## Search among crystals that contain germanium for a crystal with a set band gap

Among 13 crystals that contain germanium, a crystal with a band gap of 0.815 eV, within 0.200 eV, is sought. Candidates are calculated one after the other with rSCAN in VASP 6.6.1. Relaxation of the crystal structures was carried out earlier with PBE. Each candidate is listed below with its mean atomic mass, which was known beforehand.

```
candidate,structure,mean atomic mass (u)
SiGe2Sn,R3m,73.0
ZnCdSiGeO6,R3,37.4
Zr2HfGeO8,Cm,46.8
ZrHfTiGeO8,I-4,43.2
SiGe,zinc blende,50.4
Ge3Sn2Te5,C2/m,109.3
Li4GeS3O,Cmc2_1,23.6
GeO2,I-4m2,34.9
Si3Ge5Pb2,Cm,86.2
GeSnSe4,Cmmm,84.5
SrCaAl7Ge,P4mm,38.9
Si5Ge,P3m1,35.5
Si4Ge,R-3m,37.0
```

Earlier results for crystals that contain germanium show that those with a higher mean atomic mass mostly have a smaller band gap. This trend is used to guide the choice of candidates.

1. A first calculation was made for ZnCdSiGeO6, giving 2.785 eV.
2. That is too high, so the next candidate should have a higher mean atomic mass: SiGe2Sn, with a mean atomic mass of 73.0 u. It gives 0.000 eV.
3. To bring the result up, a candidate with a lower mean atomic mass is needed. The next calculation is for SiGe, with a mean atomic mass of 50.4 u, and gives 0.819 eV.

Since this crystal meets the target, it is taken as the result of the search, which required three runs.